# Finding the pressure at which InCd2Ag4Pd (R-3m) reaches a target lattice parameter a

At which pressure does the lattice parameter a of InCd2Ag4Pd (R-3m) come to 4.6690 Å, within 0.0050 Å? This is determined with PET-OMat-S in UPET 0.3.1. Runs exist for 0, 1.5, 3, 4.5 and 6 GPa and for no other setting.

At 0 GPa, the first run yields 4.7194 Å.

The result is too high. It is known that pressure usually shortens the lattice parameters, which points to 3 GPa. The run at 3 GPa gives 4.6707 Å. This is within tolerance of the target, and the search ends.